## Tuning the volume per atom of SiGe3O8 (P2/m) by share of Ge replaced by Sn

At which share of Ge replaced by Sn does the volume per atom of SiGe3O8 (P2/m) come to 11.422 Å³, within 0.100 Å³? Calculations with PBE in VASP answer this. Runs are available only at the following settings: 0, 33.3, 66.7 and 100 %.

Starting at 66.7 %, the calculation gives 10.688 Å³. The value is below the target, and a single run cannot tell the direction. A second run at 33.3 % gives 9.984 Å³.

The step went in the wrong direction, so the search turns around to 100 %, which gives 11.414 Å³. The result lies within the tolerance, and the search is finished.